Identifying a crystal with a specified bulk modulus among crystals of space group Cm

The bulk modulus of 9 crystals of space group Cm is calculated one candidate after another with PET-OMAD-S in UPET 0.3.1, until one is within 5.0 GPa of 167.8 GPa.

Values of the volume per atom from earlier calculations are available for the candidates and are summarised below.

```
candidate      volume per atom (Å³)
Al3Ga2Sb2As2P                 24.53
SnPb4Te2Se3                   29.91
Al3Ga3Sb2P4                   22.71
Cd2Sn2AsP3                    25.83
Ga6AsP5                       20.51
YSc2InN4                      12.30
AlIn4As4P                     26.43
LiGaSeS                       21.21
AlB4SbAs4                     16.07
```

The choice was guided by earlier results for crystals of space group Cm, in which a larger volume per atom mostly comes with a lower bulk modulus. Starting with SnPb4Te2Se3, the calculated bulk modulus is 45.4 GPa. Because the result is too low, AlB4SbAs4 is calculated next, as its volume per atom of 16.07 Å³ is smaller. It gives 107.4 GPa. The value is under the target. Next is YSc2InN4, whose volume per atom is smaller, at 12.30 Å³. The result is 178.4 GPa. Based on the results and the rule used to guide the search, the crystal sought should have a volume per atom between 12.30 Å³ and 16.07 Å³. None of the remaining candidates falls within these limits, so the search was stopped. The nearest value came from YSc2InN4 (178.4 GPa).